This search uses r2SCAN+D3(BJ) in GPAW to calculate the minimum direct gap of 13 crystals of two elements, one at a time, until one comes to 1.38 eV within 0.20 eV. Already known for all candidates is the mean atomic mass, listed below.

| candidate | mean atomic mass (u) |
|---|---|
| Nb2S5 (Pmmn) | 49.44 |
| SF6 (Im-3m) | 20.86 |
| AlSe (C2/m) | 52.98 |
| WSe3 (P4/mbm) | 105.19 |
| LiCl (CsCl type) | 21.20 |
| ZrF4 (Ccce) | 33.44 |
| HBr (Cmc2_1) | 40.46 |
| MgCl2 (CdI2 type) | 31.74 |
| GeI4 (P-43m) | 116.05 |
| HBr (I4mm) | 40.46 |
| BaS2 (Cmmm) | 67.15 |
| GeSe2 (Ibam) | 76.86 |
| KCl (rock salt) | 37.27 |

The choice is guided by a trend seen earlier for crystals of two elements: those with a higher mean atomic mass tend to have a smaller minimum direct gap.

1. We start with MgCl2. Its minimum direct gap comes out at 6.42 eV.
2. That is too high, so a crystal with a higher mean atomic mass is next: WSe3, whose mean atomic mass is 105.19 u. It gives 0.85 eV.
3. Since the value falls short, we turn to GeSe2, with a lower mean atomic mass of 76.86 u. The result is 1.32 eV.

That is a match, which ends the search after three runs.